Screening crystals of space group Cmmm for a target band gap

Which of 9 crystals of space group Cmmm has a band gap of 0.881 eV, within 0.100 eV? This was determined by calculating the band gap of one candidate at a time in CP2K with PBE. The structures used were not relaxed with the present method but had been relaxed earlier with PBE+D3(BJ). For each candidate, the mean atomic mass is already available:

| candidate | mean atomic mass (u) |
|---|---|
| OsI2Br2 | 120.77 |
| TaSbF8 | 45.47 |
| TaPF8 | 36.39 |
| TaSbCl8 | 58.63 |
| VSbCl8 | 45.63 |
| OsI2Cl2 | 102.99 |
| OsI2F2 | 96.41 |
| TaAsF8 | 40.79 |
| TaBiF8 | 54.19 |

Among crystals of space group Cmmm, band gap mostly falls as mean atomic mass rises according to earlier results. This trend was used to pick the next candidate.

1. Starting with OsI2Cl2, a value of 0.000 eV is found.
2. As the result is below the target, OsI2F2 was chosen next for its lower mean atomic mass (96.41 u). This gives 0.000 eV.
3. Too low a value is obtained, so the search moves to a lower mean atomic mass. TaSbCl8, at 58.63 u, gives 1.118 eV.

The search is concluded without a match. Based on the results so far and the selection rule used, the sought crystal should have a mean atomic mass between 58.63 u and 96.41 u, but none of the untried candidates falls in that range. The closest result, 1.118 eV, was obtained for TaSbCl8.